Calculations with CHGNet 0.3.0+D3(BJ), performed in the chgnet package, are used to determine the biaxial strain in the (010) plane at which Zn5CdO6 (Cm) attains a volume per atom of 12.67 Å³, within 0.02 Å³. Calculations can be carried out only at the following settings: -4.5, -3, -1.5 and 0 %.

The first run, at 0 %, gives 12.81 Å³. At this stage the result was too high. It is known that stretching a crystal usually gives it more volume. Accordingly, the search moved to -3 %, where the calculated value was 12.53 Å³.

A straight line through the last two runs reaches the target at about -1.5 %. The nearest available setting, -1.5 %, gives 12.67 Å³. As this is within the tolerance of the target value, no further runs were made. The search required three runs.